Which of 11 crystals that contain cadmium has a heat capacity at 300 K of 23.9 J/(K·mol of atoms), within 0.1 J/(K·mol of atoms)? The heat capacity at 300 K is calculated with PET-OMAD-S in UPET 0.3.1, one candidate at a time.

The following table gives the mean atomic mass, already known, for every candidate.

| candidate | mean atomic mass (u) |
|---|---|
| K4CdP2 (R-3m) | 47.25 |
| Cd3HgS4 (Cm) | 83.26 |
| ZnCdSeS (R3m) | 72.21 |
| CdP4 (P2_1/c) | 47.26 |
| ZnCd2HgS4 (P-4m2) | 77.38 |
| CdAu3 (Cu3Au type) | 175.83 |
| CdSO4 (I-4) | 34.74 |
| Ga2CdS4 (I-4) | 54.30 |
| CaMgCdSb2 (P3m1) | 84.06 |
| MgCd2S3 (Imm2) | 57.55 |
| Zn2CdSe3 (I-4m2) | 80.01 |

The choice is guided by earlier results for crystals that contain cadmium, in which the heat capacity at 300 K is mostly higher where the mean atomic mass is higher. The first crystal calculated is MgCd2S3, with a heat capacity at 300 K of 22.8 J/(K·mol of atoms). Too low a value calls for a higher mean atomic mass, and ZnCdSeS, with 72.21 u, is calculated next, yielding 23.6 J/(K·mol of atoms). A straight line through the last two results puts the target at a mean atomic mass of about 77.71 u. Of the candidates left, ZnCd2HgS4 comes nearest, at 77.38 u. It gives 23.2 J/(K·mol of atoms). For ZnCd2HgS4, the rule of thumb fails, as the result departs from the target. Other factors besides the mean atomic mass must play a part, and the search proceeds. As the value lies below the target, CaMgCdSb2 is selected, having a higher mean atomic mass of 84.06 u. It gives 24.5 J/(K·mol of atoms). The value exceeds the target. Next, Zn2CdSe3 is chosen for its lower mean atomic mass (80.01 u), and 24.0 J/(K·mol of atoms) is obtained. This crystal is accordingly taken as the one that was looked for, and no further crystals are examined.